**Matching a wanted transverse speed of sound within crystals that contain zinc**

The 11 crystals that contain zinc are searched for a transverse speed of sound of 2.517 km/s, within 0.040 km/s, by calculating one candidate at a time with PET-OMat-S in UPET. For each candidate, the mean nearest-neighbour distance from earlier calculations is as follows.

| candidate | structure | mean nearest-neighbour distance (Å) |
|---|---|---|
| ZnHgS2 | P6_3mc | 2.42 |
| Zn6TeSe5 | P3m1 | 2.50 |
| ScZnAlSnN4 | Pm | 2.00 |
| ZnCdHg4S6 | Cm | 2.49 |
| Zn2SeS | P3m1 | 2.39 |
| ZnCo | NiAs type | 2.57 |
| ZnCdHgS3 | P3m1 | 2.47 |
| ZnCuAgSiTe4 | I-4 | 2.62 |
| ZnCdNi4O8 | I-4 | 1.95 |
| Zn2Cd3TeS4 | I-4m2 | 2.50 |
| La2ZnPt | P4/mmm | 3.20 |

For crystals that contain zinc, earlier results link a larger mean nearest-neighbour distance mostly to a lower transverse speed of sound. The search uses this to choose candidates.

The search starts with Zn6TeSe5, whose transverse speed of sound comes out as 2.201 km/s.

The result is too low, so Zn2SeS follows, with a smaller mean nearest-neighbour distance of 2.39 Å. It yields 2.534 km/s.

With the result inside the tolerance of the target, this crystal is the one sought. The search took two runs.